This search asks at which strain along [100] under uniaxial stress the volume per atom of TaNbV2N4 (Pm) reaches 9.931 Å³, within 0.008 Å³. PET-OMat-S calculations in UPET 0.3.1 answer it. The data set contains runs at -1.5, -0.75, 0, +0.75 and +1.5 % only.

The search begins at 0 %, which gives 9.893 Å³. So far the result is too low. Because stretching a crystal usually gives it more volume, the next run uses +1.5 % and obtains 9.969 Å³. The last two runs, joined by a straight line, point to about +0.75 %. The closest available setting, +0.75 %, gives 9.930 Å³. With this result inside the tolerance, the search is complete.

This table collects the runs described so far and keeps their order of execution.

```
strain (%)	volume per atom (Å³)
0	9.893
1.5	9.969
0.75	9.930
```